At what strain along [100] under uniaxial stress does FeSi2 (P4/mmm) arrive at a density of 4.861 g/cm³, give or take 0.005 g/cm³? The search below answers this with PBE calculations in GPAW 26.7.0. Because runs can only be performed at -1.5, -0.75, 0, +0.75 and +1.5 %, the question comes down to choosing among these settings.

The search begins at -0.75 %, where the result is 4.930 g/cm³. So far the result is too high. Physics offers a guide here: stretching a crystal usually lowers its density. Following that hint, the next run uses 0 % and yields 4.907 g/cm³. Fitting a straight line to the last two points puts the target near +1.50 %. At +1.5 %, the nearest setting available, the result is 4.861 g/cm³. That falls inside the tolerance, which brings the search to a close.